This workflow looks for the biaxial strain in the (11-20) plane that brings the density of CdO (wurtzite) to 6.20 g/cm³, allowing a deviation of 0.01 g/cm³, and answers the question with PBE calculations in SIESTA 5.4.2. No runs can be made between the listed settings, which are 0, +1, +2 and +3 %.

The search begins at 0 %, where the calculation gives 6.28 g/cm³.

It is known that stretching a crystal usually lowers its density. With the value so far too high, the workflow continues on the side this indicates and calculates +1 %, which yields 6.25 g/cm³.

Following a straight line through the previous two runs, the target should lie near +2.7 %. The nearest setting that can be used is +3 %, and it yields 6.16 g/cm³.

Drawing a straight line through the two most recent results puts the target near +2.1 %, so the next run uses the closest available setting, +2 %, and obtains 6.21 g/cm³.

Since the result falls inside the tolerance, the search is complete after four runs.